Which biaxial strain in the (001) plane brings TiAs (rock salt) to the target density of states near the Fermi level?

This part looks for the biaxial strain in the (001) plane that gives TiAs (rock salt) a density of states near the Fermi level of 0.77 states/eV per atom, within 0.01 states/eV per atom. All runs use PBE in the unnamed code. Calculations are only available at the following settings: -4.5, -3, -1.5 and 0 %.

We start at 0 %, which gives 0.80 states/eV per atom. A first run at the outermost setting gave a value that was too high. The only way to go from there is toward the other end, so we tried −1.5 % next and got 0.77 states/eV per atom. That is within the tolerance, so the search stops here.